# Biaxial strain in the (110) plane as a control on the maximum zone-centre phonon frequency without LO shift of TiCu (P4/nmm)

My aim in this section is to find the biaxial strain in the (110) plane at which TiCu (P4/nmm) attains a maximum zone-centre phonon frequency without LO shift of 297 cm⁻¹, to within 2 cm⁻¹. The calculations were done with PBEsol, using the unnamed code. The available data are limited to the settings -3, -1.5, 0, +1.5 and +3 %.

The run at 0 %, with which I began, gives 311 cm⁻¹. That is too high, but from one point alone I cannot tell which direction lowers it. I therefore tried +3 % and obtained 294 cm⁻¹.

Since the target is bracketed by the runs at 0 % and +3 %, the next run was at +1.5 %, between the two. The result is 302 cm⁻¹. Since the results for +1.5 % and +3 % enclose the target of 297 cm⁻¹ and no setting lies between these two, the search cannot go further, although neither result is within the tolerance. A linear estimate puts the target at about +2.4 %. The best available setting is +3 %, with 294 cm⁻¹.

The table below lists all the runs described above, in the order in which I made them.

| strain (%) | max. phonon at Γ, no LO shift (cm⁻¹) |
|---|---|
| 0 | 311 |
| 3 | 294 |
| 1.5 | 302 |